Selecting among crystals that contain scandium by minimum direct gap

Among 10 crystals that contain scandium, the one with a minimum direct gap of 1.2 eV, within 0.1 eV, was sought by calculating one candidate after another with PBE in Quantum ESPRESSO. For each candidate, the formation energy is already known from previous calculations and is shown below.

```
candidate,structure,formation energy (eV/atom)
Sc5GaN6,P-62m,-1.53
YSc6AlN8,Pmm2,-1.74
ScAl2GaN4,P4mm,-1.00
ScIn2Cu3O6,C2/m,-1.53
ScGaO3,R32,-2.60
Sc2GeTe3Se,Imm2,-0.88
ScZn3GaO6,R3m,-1.88
Sc3GaO6,Cm,-3.01
ScInN2,Cm,-0.79
La3ScO6,Cm,-3.37
```

Since earlier results for crystals that contain scandium mostly pair a higher formation energy with a smaller minimum direct gap, candidates were chosen with this in mind.

The first candidate is Sc2GeTe3Se, whose minimum direct gap comes out as 0.4 eV. Being too low, the result leads to Sc5GaN6, a candidate with a lower formation energy of -1.53 eV/atom. Its calculation gives 0.9 eV. The two most recent results, joined by a straight line, point to a formation energy near -1.92 eV/atom, and ScZn3GaO6, with -1.88 eV/atom the closest of those left, gives 1.2 eV. This crystal meets the target within the tolerance and ends the search.